For 8 crystals with the half-Heusler structure, the aim is to find one with a lattice parameter a of 6.189 Å (tolerance 0.010 Å). The lattice parameter a was obtained one candidate at a time, using PW91 in VASP 6.6.1.

The known values of mean atomic mass for all candidates are given in the following table.

\begin{tabular}{lr}
\hline
candidate & mean atomic mass (u) \\
\hline
TiNiSn & 75.1 \\
KNaO & 26.0 \\
KCuO & 39.5 \\
TiNiGe & 59.7 \\
KLiO & 20.7 \\
ZrPtGe & 119.6 \\
HfPtGe & 148.7 \\
KAgO & 54.3 \\
\hline
\end{tabular}

Among crystals with the half-Heusler structure, mean atomic mass and lattice parameter a mostly rise together according to earlier results. This trend was used to pick the next candidate.

TiNiGe was calculated first and gives 5.671 Å. Too low a value is obtained, so the search moves to a higher mean atomic mass. HfPtGe, at 148.7 u, gives 6.184 Å. The result lies within tolerance, so this is the crystal being searched for.